Finding the biaxial strain in the (001) plane that gives NbSi2 (Cmcm) the wanted volume per atom

At which biaxial strain in the (001) plane does the volume per atom of NbSi2 (Cmcm) reach 15.041 Å³, within 0.030 Å³? To answer this, we ran MACE-MPA-0 calculations in MACE. The available runs cover -1.2, 0, +1.2 and +2.4 %, and nothing in between or beyond.

The search begins at 0 %, with a result of 14.872 Å³. The value so far is too low. Since stretching a crystal usually gives it more volume, the next setting to try is +1.2 %, which gives 15.049 Å³. That result is within the tolerance, which ends the search. An interpolation between the runs puts the exact value of 15.041 Å³ at about +1.15 %.